### A screen of crystals of four elements for a chosen minimum direct gap

Among 15 crystals of four elements, we look for a minimum direct gap of 5.144 eV. A deviation of up to 0.200 eV is accepted. Candidates are calculated one by one with PBE0@PBE, using GPAW 26.7.0. The atomic positions and cells were first relaxed with r2SCAN. We already have the mean atomic mass for all candidates. They are listed here.

| candidate | structure | mean atomic mass (u) |
|---|---|---|
| GaIn2AsP2 | Imm2 | 72.7 |
| Zn4CdSe4S | Imm2 | 72.2 |
| MgCd2SeS2 | Imm2 | 65.4 |
| MgZn2Cd3O6 | P31m | 49.0 |
| Cs2KInI6 | Fm-3m | 118.1 |
| ZnSi2SnO6 | C2/c | 33.6 |
| Mg4HfSnO8 | P2/m | 37.3 |
| ZnAg2SnS4 | I-42m | 66.0 |
| Ba3SrNb2O9 | P6_3/mmc | 55.3 |
| ZnCd2SeS2 | Imm2 | 72.2 |
| NaLaZr2O6 | Amm2 | 44.0 |
| ZnAg2SnS4 | I-4 | 66.0 |
| SrCaZr2O6 | Cmmm | 40.6 |
| AlGa2As2P | Cm | 57.9 |
| WSi2GeO8 | P3m1 | 36.7 |

In crystals of four elements, mean atomic mass and minimum direct gap mostly move in opposite directions: a higher mean atomic mass goes with a smaller minimum direct gap. Earlier results show this, and we use it here.

For ZnAg2SnS4 (I-4), the first candidate, the minimum direct gap is 2.315 eV. Too low. We move to a lower mean atomic mass and pick ZnSi2SnO6, whose mean atomic mass is 33.6 u. This gives 5.049 eV. So this is the crystal we were looking for.